The task is to find, among 11 crystals that contain cobalt, a crystal whose transverse speed of sound is 3.5 km/s within 0.1 km/s. The calculations use PET-OMat-S in UPET. They are done one candidate at a time. We already know the mean atomic mass of every candidate. It is listed below:

```json
[
  {"candidate": "ZrCo6Si4Ge2", "structure": "P3m1", "mean atomic mass (u)": 54},
  {"candidate": "Co2NiRh", "structure": "P4/mmm", "mean atomic mass (u)": 70},
  {"candidate": "HfCo2NiSi4", "structure": "Pm", "mean atomic mass (u)": 58},
  {"candidate": "ZrCo6SiGe5", "structure": "P6mm", "mean atomic mass (u)": 64},
  {"candidate": "Mn2Fe3Co7", "structure": "Fmmm", "mean atomic mass (u)": 57},
  {"candidate": "FeCo8Se6S2", "structure": "I4/mmm", "mean atomic mass (u)": 63},
  {"candidate": "Co5NiRu2", "structure": "P4/mmm", "mean atomic mass (u)": 69},
  {"candidate": "CoAg2Sn2", "structure": "P-6m2", "mean atomic mass (u)": 102},
  {"candidate": "FeCo8Ni3", "structure": "P-31m", "mean atomic mass (u)": 59},
  {"candidate": "Co5CuTe8", "structure": "F-43m", "mean atomic mass (u)": 99},
  {"candidate": "Fe2CoPd", "structure": "Pmma", "mean atomic mass (u)": 69}
]
```

Among crystals that contain cobalt, a higher mean atomic mass mostly goes with a lower transverse speed of sound. Earlier results show this. It guides which candidate to try next.

Starting with Fe2CoPd, we obtain 2.4 km/s.

The last result is too low. So the next candidate has a lower mean atomic mass: ZrCo6Si4Ge2, at 54 u. It gives 4.0 km/s.

Drawing a straight line through the last two results gives about 59 u for the mean atomic mass. Of those left, FeCo8Ni3 (59 u) is nearest: 3.2 km/s.

Linear estimate from the last two results: mean atomic mass about 57 u. Closest remaining candidate Mn2Fe3Co7 (57 u) gives 3.5 km/s.

The target was 3.5 km/s. This crystal meets it, so the search stops here.